Biaxial strain in the (110) plane as a means of setting the minimum direct gap of Ba2Zr6BCl17 (I4/m)

The following runs, performed with PBEsol in GPAW, seek the biaxial strain in the (110) plane that brings the minimum direct gap of Ba2Zr6BCl17 (I4/m) to 1.071 eV, with a tolerance of 0.004 eV. Calculations are available only at the following settings: -2.4, -1.2, 0, +1.2 and +2.4 %.

The search begins at 0 %, where the result is 1.122 eV. As the result exceeds the target and the direction of change is not yet known, a further run follows at +1.2 %, giving 1.135 eV. As the last step increased the distance from the target, the direction is reversed and a run at -1.2 % follows. It yields 1.100 eV. The straight line defined by the last two runs meets the target at approximately -3.2 %. The next run is therefore made at -2.4 %, the nearest available setting, giving 1.072 eV. This lies within the tolerance around the target of 1.071 eV, and the search ends after four runs.